The question for MgTlH3 (cubic perovskite) is at which biaxial strain in the (110) plane its density reaches 5.75 g/cm³, within 0.01 g/cm³. We answer it with PBE calculations in Quantum ESPRESSO 7.5. We can run the calculations at 0, +1, +2 and +3 % and at no other settings.

Our first run is at 0 %. It comes out at 5.84 g/cm³.

So far the result is too high. We know that stretching a crystal usually lowers its density, so that points to +1 % as the next setting. It gives 5.75 g/cm³.

That is inside the tolerance, so the search stops here after two runs.